To find the strain along [001] under uniaxial stress that brings the density of SiGeSn2O8 (Cmm2) to 6.125 g/cm³ (tolerance 0.004 g/cm³), we ran a series of PBE+D3(BJ) calculations in CP2K. Within this study, runs can be made at -4.5, -3, -1.5 and 0 % and at no other setting.

The first run, at 0 %, gives 6.096 g/cm³. At this stage the result was too low. It is known that stretching a crystal usually lowers its density, so -1.5 % was chosen next, giving 6.125 g/cm³. Since this result is within the tolerance, no further runs were needed. In total, the search took two runs.